# Adjusting strain along [001] under uniaxial stress to reach a set uniaxial stress for SiO2 (C2/c)

Runs with PBE in VASP are used to locate the strain along [001] under uniaxial stress at which the uniaxial stress of SiO2 (C2/c) equals 0.8 GPa, within 0.2 GPa. Settings that can be run are limited to -3, -1.5, +1.5 and +3 %.

Initial setting -1.5 %. Result: -0.6 GPa.

So far the value is too low. The next run uses +1.5 %, chosen because more stretching needs more tensile stress. It gives 0.7 GPa. That meets the target 0.8 GPa within tolerance. Search stopped after two runs.